A density of 6.214 g/cm³, within 0.020 g/cm³, was sought for In4Te2SeS (Fmm2) by varying the biaxial strain in the (010) plane. All runs were performed with LDA in CP2K. Calculations can be performed only at the following settings: -1, 0, +1 and +2 %.

The calculation at 0 %, the first of the series, gave 6.179 g/cm³. The result up to this point was too low. This, together with the fact that stretching a crystal usually lowers its density, led to −1 % being calculated next, and 6.264 g/cm³ was obtained. Between −1 % and 0 %, two neighbouring settings, the target of 6.214 g/cm³ is passed, but neither result lies within the tolerance. The nearer one belongs to 0 % and amounts to 6.179 g/cm³. On a straight line between the two, the target would be reached at about −0.4 %.